Target: a volume per atom of 18.06 Å³ ± 0.10 Å³ for Li3Sb (P6_3/mmc). Setting varied: pressure. Method: MACE-MPA-0, run in MACE. Only the settings 0, 1.5, 3 and 4.5 GPa are available for runs.

First run: 0 GPa, giving 19.63 Å³.

3 GPa is chosen next, because the value is too high and pressure lowers the volume per atom. It gives 18.06 Å³. The result is close enough to 18.06 Å³, and the search is complete after two runs.